### A screen of crystals of space group R3m for a chosen minimum optical phonon frequency

The search covers 9 crystals of space group R3m. Target: a minimum optical phonon frequency of 79.57 cm⁻¹, within 3.00 cm⁻¹. Each run is one PET-MAD-S 1.6 calculation in UPET for one candidate.

From earlier calculations, the volume per atom of each candidate is known:

| candidate | volume per atom (Å³) |
|---|---|
| PdPtTe2 | 23.6 |
| Si7C3 | 13.4 |
| Zr4Te3SeS4 | 27.9 |
| VGe2Sb | 19.8 |
| Ti3Nb2V2N7 | 9.6 |
| ScAl2InN4 | 10.1 |
| AlGa2In2As5 | 25.1 |
| Sn2Pb3SeS4 | 26.5 |
| Cd2PI | 31.7 |

In crystals of space group R3m, volume per atom and minimum optical phonon frequency mostly move in opposite directions: a larger volume per atom goes with a lower minimum optical phonon frequency. Earlier results show this, and we use it here.

1. The first candidate is Ti3Nb2V2N7. Its minimum optical phonon frequency comes out at 87.99 cm⁻¹.
2. The result is above the target. Next: a crystal with a larger volume per atom, namely ScAl2InN4 (10.1 Å³). Result: 132.89 cm⁻¹.
3. ScAl2InN4 breaks the rule of thumb. Its result moved away from the target. Clearly volume per atom is not the only factor. We go on. Since the result is too high, we choose a crystal with a larger volume per atom. This is VGe2Sb, at 19.8 Å³. Its result is 79.59 cm⁻¹.

The result is within the tolerance of the target. We have found the crystal.